For In3Ni8Bi (P-6m2), the pressure is varied until the lattice parameter c equals 10.4591 Å within 0.0080 Å. Each run uses PBE in VASP 6.6.1. For this search, runs are limited to 0, 1.5, 3 and 6 GPa.

The search starts at 0 GPa, which gives 10.6267 Å. 3 GPa is chosen next because the value so far is too high and pressure usually shortens the lattice parameters. It gives 10.5383 Å. The last two runs define a straight line that meets the target at about 5.7 GPa. At 6 GPa, the nearest setting available, the result is 10.4605 Å. The value is within the tolerance. The search ends.